Screening crystals that contain niobium for a set formation energy

This search runs through 11 crystals that contain niobium, one PBE+D3(BJ) calculation in VASP at a time, until a formation energy of -0.60 eV/atom, within 0.08 eV/atom, turns up.

The search can draw on the mean atomic mass, known for all candidates and listed below.

```
candidate         mean atomic mass (u)
NbAsS4 (Cm)                      49.34
TaNbSeS3 (P3m1)                  74.83
NbW3SeS7 (Cm)                    78.98
TaNbS4 (Cm)                      67.02
NbMo3S8 (P-6m2)                  53.10
NbWMo2Se8 (Imm2)                 91.70
Ti2NbReS8 (P3m1)                 52.61
NbSn2Se2S4 (Cm)                  68.50
NbW3Te4S4 (R3m)                 106.92
TaNb2VO10 (Pm)                   41.26
NbSbF8 (Cmmm)                    36.67
```

Among crystals that contain niobium, a higher mean atomic mass mostly goes with a higher formation energy, according to earlier results. The search uses this to pick its next candidate.

We begin with NbW3SeS7, which gives -0.95 eV/atom.

To raise the value, we try NbWMo2Se8, with a mean atomic mass of 91.70 u, which is higher. It returns -0.69 eV/atom.

Too low. We turn to NbW3Te4S4, whose mean atomic mass is higher at 106.92 u, and obtain -0.54 eV/atom.

That matches the target of -0.60 eV/atom, and the search ends after three runs.